Setting the pressure to obtain a given lattice parameter a for NaS (P6_3/mmc)

The aim is to find the pressure that brings the lattice parameter a of NaS (P6_3/mmc) to 4.51 Å within 0.01 Å. We calculate this with SevenNet-l3i5 in SevenNet 0.13.0. We compute this quantity only at 0, 2, 4 and 6 GPa.

We start at 2 GPa and obtain 4.41 Å.

The value so far is too low. Since pressure usually shortens the lattice parameters, the next run uses 0 GPa, which gives 4.51 Å.

This run satisfies the tolerance and completes the search.